CaIrO3 (Cmcm): the share of O replaced by S required for a given lattice parameter a

The share of O replaced by S at which the lattice parameter a of CaIrO3 (Cmcm) reaches 3.672 Å, within 0.006 Å, was determined by calculations with PBE in CP2K 2026.2. The answer has to be looked for among 0, 16.7, 66.7, 83.3 and 100 %, since runs are possible at these settings only.

A value of 3.209 Å was obtained from the first run, at 0 %. Since the first run already used an extreme setting and its value came out too low, the search could only continue in one direction. The next run was made at 16.7 %, which gave 3.321 Å. The last two runs, joined by a straight line, reach the target at about 69 %. The run at 66.7 %, the nearest available setting, gave 3.625 Å. Going further in the same direction, a run at 83.3 % was made, giving 3.672 Å. This lies within the tolerance, and the search was stopped after four runs.